For NbN (WC type), the aim is a mean nearest-neighbour distance of 2.195 Å, within 0.002 Å, by adjusting the biaxial strain in the (0001) plane. Each run is calculated with PET-MAD-S 1.6 in UPET 0.3.1. Calculations are available only at -4.5, -3, -1.5 and 0 %.

At 0 %, the first run yields 2.237 Å. The result is too high, and because stretching a crystal usually moves its atoms apart, the search moves to -3 %, where the value is 2.209 Å. By a linear estimate from the last two runs, the target lies at about -4.5 %. The nearest setting, -4.5 %, yields 2.195 Å. This falls within the tolerance, which concludes the search.

The table below summarizes every run, arranged in the sequence in which it was performed.

```
strain (%)  mean nearest-neighbour distance (Å)
0                                         2.237
-3                                        2.209
-4.5                                      2.195
```